## ScAlO3 (R3c): adjusting pressure to reach a set lattice parameter c

We looked for the pressure at which ScAlO3 (R3c) has a lattice parameter c of 13.020 Å, to within 0.010 Å, using PBE in VASP. Calculations could be set up at 0, 2.5, 5 and 7.5 GPa and at no other settings.

At 2.5 GPa, the first calculation gave 13.214 Å.

Because pressure usually shortens the lattice parameters and the last result was too high, the next setting followed directly: 5 GPa. Its run gave 13.117 Å.

Drawing a straight line through the last two results put the target near 7.5 GPa. The closest setting we could use was 7.5 GPa. It gave 13.022 Å.

The value was within the tolerance, so we stopped after three runs.